Search over share of Si replaced by Ge for a chosen maximum zone-centre vibration frequency of CoSi (P2_13)

The target is a maximum zone-centre vibration frequency of 407.14 cm⁻¹ for CoSi (P2_13), with a tolerance of 4.00 cm⁻¹. The setting varied is the share of Si replaced by Ge. Each run uses PBE in the unnamed plane-wave code. Calculations are available only at 0, 25, 50, 75 and 100 %.

A first calculation at 50 % yields 396.57 cm⁻¹.

This value is too low. One run does not show which way to go. A second run is therefore made at 25 %. It gives 407.59 cm⁻¹.

This value is close enough to the target. The search is complete.